Finding the pressure at which As3Se2S (P-3m1) reaches a target density

Calculations with LDA in SIESTA are used to determine the pressure at which the density of As3Se2S (P-3m1) equals 6.03 g/cm³, within a tolerance of 0.06 g/cm³. Each run must use one of the following settings: 0, 5, 10, 15 and 20 GPa.

A first calculation is made at 10 GPa. The result is 6.29 g/cm³. It is known that pressure raises the density. With the present value too high, the search therefore continues with 5 GPa, and the result is 6.00 g/cm³. This agrees with the target of 6.03 g/cm³ within the tolerance, which concludes the search after two runs. If one interpolates between the runs, the value 6.03 g/cm³ itself corresponds to a setting of about 5.52 GPa.